## Tuning the longitudinal speed of sound of Al2O3 (R-3c) by share of Al replaced by In

Exercise: at which share of Al replaced by In does the longitudinal speed of sound of Al2O3 (R-3c) reach 8.3 km/s, within 0.2 km/s? Calculations with MACE-MPA-0 in MACE 0.3.16 answer this. The available settings are limited to 0, 25, 50, 75 and 100 %.

A first run at 100 % yields 5.8 km/s. The first run, at an end of the range, falls short, so the remaining candidates all lie on one side of it. The next, 50 %, yields 7.0 km/s.

The last step went the right way but not far enough, so the next run is at 25 %, further on. It gives 8.3 km/s. This is within the tolerance, and the search stops here, after three runs.

For reference, all runs of this exercise are tabulated below in the order performed.

\begin{tabular}{lr}
\hline
share replaced (\%) & longitudinal speed of sound (km/s) \\
\hline
100 & 5.8 \\
50 & 7.0 \\
25 & 8.3 \\
\hline
\end{tabular}